The aim was to find, among 10 crystals that contain zinc, a crystal whose elastic constant C13 is 29.6 GPa to within 3.0 GPa. Each candidate was calculated separately using PBE+D3 in CP2K.

Earlier calculations provide the mean nearest-neighbour distance for every candidate, as shown in the following table.

| candidate | structure | mean nearest-neighbour distance (Å) |
|---|---|---|
| ZnSnBr6 | R3 | 2.65 |
| Sr2Zn4InTl | R-3m | 3.09 |
| ZnO | wurtzite | 2.00 |
| ZnIn2S4 | I-4 | 2.40 |
| ZnSiN2 | R3m | 1.78 |
| ZnSnN2 | P-4m2 | 2.08 |
| ZnHg2Te3 | I-4m2 | 2.76 |
| ZnCdSe2 | P3m1 | 2.52 |
| CdZnS2 | P3m1 | 2.39 |
| ZnCdTe2 | P3m1 | 2.71 |

Earlier results for crystals that contain zinc show that those with a larger mean nearest-neighbour distance mostly have a lower elastic constant C13, and this is used to guide the choice of candidates. The first candidate is ZnSiN2, with a calculated elastic constant C13 of 83.6 GPa. Since the result is above the target, I chose a crystal with a larger mean nearest-neighbour distance, namely ZnIn2S4 (2.40 Å), which gave 31.1 GPa. This crystal is accordingly the one that was being looked for, and no further candidates need to be examined.